The aim is to determine the pressure at which the lattice parameter c of Ca2OF2 (Cmmm) reaches 3.009 Å to within 0.003 Å. The question is addressed through calculations with r2SCAN in VASP 6.6.1. Runs were possible at 0, 1.5, 3 and 4.5 GPa only, and the discussion below is confined to these settings.

The search begins at 0 GPa, where the result is 3.030 Å. At 1.5 GPa, the calculation gives 3.010 Å. This setting was selected because the preceding value was too high and because pressure usually shortens the lattice parameters. As this value is within the tolerance of the target, the search is concluded, having required two runs in total.